Target ionisation energy among films that contain oxygen

The aim is to find, among 10 films that contain oxygen, a crystal whose ionisation energy is 5.04 eV within 0.10 eV. Each candidate is calculated in turn with r2SCAN+D3(BJ) in the unnamed code.

For each candidate, the band gap has been calculated before. These values are summarised in the table that follows.

```
candidate      crystal structure    film  band gap (eV)
Rh2O3(0001)                 R-3c  18.7 Å          0.727
GeO2(10-11)               P3_121   3.4 Å          1.534
AlCuO2(10-10)           P6_3/mmc  12.3 Å          1.751
ZrSO(100)                 P4/nmm   9.0 Å          1.930
Zn2SiO4(010)                Pbam   9.4 Å          2.635
SiO2(001)                 rutile   8.0 Å          3.481
Ga2O3(100)                  Pbcn   7.4 Å          3.131
ZrO2(101)               P4_2/nmc  14.7 Å          4.173
SiGeO4(010)                 Cmmm  15.3 Å          3.123
ScTaO4(010)                 P2/c   5.7 Å          4.601
```

Among films that contain oxygen, a larger band gap mostly goes with a higher ionisation energy. This is known from earlier results. We use it to choose the next candidate.

The search starts with SiO2(001), which gives 7.09 eV. Too high a result calls for a smaller band gap. The candidate GeO2(10-11), at 1.534 eV, gives 7.33 eV. Against expectation, the result for GeO2(10-11) is further from the target. The band gap gives only a rough guide. Since the value is too high, Rh2O3(0001) is taken next for its smaller band gap of 0.727 eV. The result is 5.09 eV. The result agrees with the target of 5.04 eV within the tolerance. This crystal is the one looked for.